## Search over pressure for a set mean nearest-neighbour distance in CdHg4Te3Se2 (C2/m)

For CdHg4Te3Se2 (C2/m), the pressure is varied until the mean nearest-neighbour distance comes within 0.003 Å of 2.879 Å. All runs use PBEsol in VASP. The settings that can be computed are 0, 1.5, 3 and 6 GPa.

First run: 2.849 Å at 3 GPa. So far the result is too low. Since pressure usually brings the atoms closer together, the search moves to 0 GPa. The value there is 2.880 Å. The search ends here, after two runs. The result is within the tolerance. Interpolating between runs gives about 0.10 GPa for exactly 2.879 Å.